I sought the pressure at which the lattice parameter b of InB2SbN2 (Cm) reaches 2.607 Å within 0.001 Å, using PBEsol calculations in VASP. Calculations can be carried out only at the following settings: 0, 3, 6 and 9 GPa.

The first run, at 0 GPa, gave 2.630 Å. The value obtained so far was too high. Since pressure usually shortens the lattice parameters, I chose 6 GPa as the next setting, which gave 2.615 Å. From a linear estimate through the last two points, the target should lie at roughly 9.2 GPa. I chose 9 GPa as the nearest available setting, which gave 2.608 Å. With this value inside the tolerance, I stopped the search after three runs in total.